The question is at which share of In replaced by V the formation energy of In2O3 (R-3c) reaches -2.1233 eV/atom, within 0.0200 eV/atom. I answer it with PBEsol calculations in VASP 6.6.1. I can run the calculations at 0, 25, 50 and 75 % and at no other settings.

I start at 0 % and get -1.6618 eV/atom. The first run was made at an extreme of the available settings, and the value obtained was too high. Only the settings on one side therefore remain, and 50 % is taken next. It gives -1.9326 eV/atom. A straight line through the last two results points to about 85 %. I run 75 %, the closest setting available, and it gives -2.1119 eV/atom. It falls within the tolerance, which ends the search after three runs.

I put all the runs described so far into the following table, in the order I made them.

| share replaced (%) | formation energy (eV/atom) |
|---|---|
| 0 | -1.6618 |
| 50 | -1.9326 |
| 75 | -2.1119 |